## Strain along [001] under uniaxial stress and the volume per atom of C (diamond)

For C (diamond), the question is which strain along [001] under uniaxial stress gives a volume per atom of 5.726 Å³ within 0.006 Å³. Each run is a non-SCC DFTB calculation in DFTB+. Calculations are available only at -1, 0, +1 and +2 %.

First run: 0 %, giving 5.681 Å³. The last result is too low. As stretching a crystal usually gives it more volume, the next candidate is +2 %, whose run gives 5.767 Å³.

By linear estimate from the last two runs, the target lies near +1.0 %. The run at +1 %, the closest setting available, gives 5.724 Å³. The result meets the target of 5.726 Å³ within the tolerance. The search is complete.